Among 11 crystals of space group I-4m2, I looked for one with a bulk modulus of 59 GPa, within 5 GPa, calculating the bulk modulus with PET-OMat-S in UPET for one candidate at a time.

The table below lists the mean nearest-neighbour distance of each candidate, as known from earlier calculations.

\begin{tabular}{lr}
\hline
candidate & mean nearest-neighbour distance (Å) \\
\hline
Mn2HgTe3 & 2.7684 \\
SrAlGa3 & 2.7718 \\
In2BP3 & 2.3250 \\
BaFeAgAs2 & 2.7631 \\
TiFePdSi2 & 2.4197 \\
FeCoNi2 & 2.4859 \\
CoNiPt2 & 2.6445 \\
AlIn2AsP2 & 2.5118 \\
Al2Ga2InP5 & 2.4075 \\
In3As2N & 2.4641 \\
Cd5Te2S3 & 2.6697 \\
\hline
\end{tabular}

In earlier results for crystals of space group I-4m2, the mean nearest-neighbour distances and bulk moduli mostly move in opposite directions, a larger mean nearest-neighbour distance going with a lower bulk modulus. I used this when choosing among the candidates. The first candidate was SrAlGa3, for which the bulk modulus came out as 50 GPa. As the value was too low, I moved to BaFeAgAs2, whose mean nearest-neighbour distance of 2.7631 Å is smaller. It gave 44 GPa. The value for BaFeAgAs2 departed from the target rather than approaching it. The mean nearest-neighbour distance therefore cannot be all that matters, but the search continued. As the value was too low, I moved to Cd5Te2S3, whose mean nearest-neighbour distance of 2.6697 Å is smaller. It gave 44 GPa. That is too low, so I took a crystal with a smaller mean nearest-neighbour distance next: AlIn2AsP2, with a mean nearest-neighbour distance of 2.5118 Å. It gave 62 GPa. This is the crystal I was looking for, so the search ends here.